**Finding the pressure that gives Li2ZrMoO6 (R3) a chosen lattice parameter c**

We want to find the pressure at which Li2ZrMoO6 (R3) has a lattice parameter c of 13.9381 Å, give or take 0.0100 Å. To do so, we run calculations with PBE in VASP. The calculations can only be carried out at a fixed set of settings, namely 0, 2.5, 5 and 7.5 GPa.

At 0 GPa, the starting point, the result is 14.0274 Å. The value so far is too high. Since pressure usually shortens the lattice parameters, the next setting to try is 5 GPa, on the side this points to. It gives 13.8510 Å. The last two points, joined by a straight line, suggest about 2.5 GPa. So the next run is at 2.5 GPa, the nearest setting, with a result of 13.9343 Å. This is close enough to the target of 13.9381 Å, so the search stops after three runs.